The task is to find, among 11 films that contain arsenic, one whose ionisation energy is 5.185 eV within 0.020 eV. The ionisation energy comes from r2SCAN calculations in GPAW, run for one candidate at a time. The crystal structures were relaxed with PBEsol beforehand, and these calculations use those geometries. For each candidate, the band gap from earlier calculations is as follows.

| candidate | crystal structure | film | band gap (eV) |
|---|---|---|---|
| GaInAsP(11-20) | P3m1 | 6.1 Å | 1.03 |
| GaAlAs2(11-20) | R3m | 10.0 Å | 1.06 |
| AlGaAsN(11-20) | P3m1 | 7.1 Å | 0.83 |
| MgAs2O6(100) | P4_2/mnm | 6.7 Å | 2.71 |
| Ga4InAs2P3(010) | Cm | 4.0 Å | 2.01 |
| AlGa2AsP2(010) | Imm2 | 7.8 Å | 1.41 |
| GaAs(110) | zinc blende | 4.0 Å | 1.87 |
| Li3As(111) | Cu3Au type | 4.5 Å | 0.20 |
| AlGaInAs3(010) | Cm | 8.2 Å | 1.41 |
| Ga4InAs5(100) | I-4 | 9.1 Å | 1.03 |
| InAs(110) | – | 9 Å, As at the surface | 1.18 |

For films that contain arsenic, earlier results link a larger band gap to a higher ionisation energy in most cases. This is used to pick the next candidate. I started with Li3As(111) and got an ionisation energy of 4.245 eV. The last result lies below the target. Going to a larger band gap, the choice is AlGaAsN(11-20) with 0.83 eV, giving 5.178 eV. That matches the target within the tolerance, so the search stops with this crystal.